### Search for a target minimum optical phonon frequency among crystals with the Heusler structure

To find which of 10 crystals with the Heusler structure has a minimum optical phonon frequency of 252.01 cm⁻¹ within 5.00 cm⁻¹, candidates are calculated singly with PBEsol in GPAW. The following values of mean nearest-neighbour distance come from earlier calculations on the candidates.

```
candidate,mean nearest-neighbour distance (Å)
MnFe2Si,2.400
LiCdPd2,2.697
Al2CuIr,2.587
LiGa2Pd,2.640
InNi2Ge,2.612
FeRu2Si,2.532
Ni2AgGe,2.548
KLi2Sb,3.084
LiAg2Sb,2.874
MnCo2Si,2.415
```

Earlier results for crystals with the Heusler structure show that those with a larger mean nearest-neighbour distance mostly have a lower minimum optical phonon frequency. This trend guided the choice of candidates.

1. LiGa2Pd comes first and gives a minimum optical phonon frequency of 145.63 cm⁻¹.
2. The result falls short of the target. MnFe2Si, whose mean nearest-neighbour distance is smaller at 2.400 Å, follows and gives 249.76 cm⁻¹.

This is the crystal sought. The search took two runs.